## Screening of crystals that contain tellurium for a wanted band gap

Calculations with revPBE in PySCF 2.15.1 are made for one candidate at a time, to find which of 14 crystals that contain tellurium has a band gap of 0.449 eV within 0.030 eV. Relaxation of the structures had been carried out beforehand with PBE. Values of the mean atomic mass are known for all candidates and are summarised below.

```
candidate    structure  mean atomic mass (u)
Cd6TeSe2S3        P31m                    88
Cd6Te2SeS3        P31m                    92
Ca4TeCI2          C2/m                    69
Ag6TeSI2            C2                   106
Ag6TeSCl2           C2                    88
Sc3CuTeSeS3        P-6                    56
Ag6TeSBr2           C2                    97
Cd5TeSe4         I-4m2                   101
Ge2TeS              Cm                    76
Sc3CuTe2S3       P-62m                    61
Cd2BiAsTe6        P31m                   127
CdTe          wurtzite                   120
EuTe         rock salt                   140
GeSnTe2             Pm                   112
```

For crystals that contain tellurium, a higher mean atomic mass has mostly been found together with a smaller band gap. The next candidate is chosen on this basis.

1. For Cd5TeSe4, taken first, the band gap is found to be 0.482 eV.
2. The value lies above the target. The next candidate, GeSnTe2, has a higher mean atomic mass (112 u) and yields 0.194 eV.
3. The last two results, joined by a straight line, suggest a mean atomic mass of about 102 u. Among those left, Ag6TeSI2 (106 u) is closest, and it gives 0.468 eV.

The crystal sought is thus found after three runs.